### Tuning the mean nearest-neighbour distance of InAs (zinc blende) through the shear strain between [001] and [110]

The task is to find the shear strain between [001] and [110] at which InAs (zinc blende) has a mean nearest-neighbour distance of 2.5979 Å. A deviation of 0.0009 Å is allowed. Each run uses LDA in Quantum ESPRESSO 7.5. Only a fixed set of settings is available. These are 0, +1.8, +3.6 and +5.4 %.

The first setting tried is 0 %. It yields 2.6103 Å. The first run used the setting at one end of the range, and its result was too high. Only settings on one side of it are left. The next run uses +3.6 %. It gives 2.5976 Å. The tolerance is met. The search took two runs in total.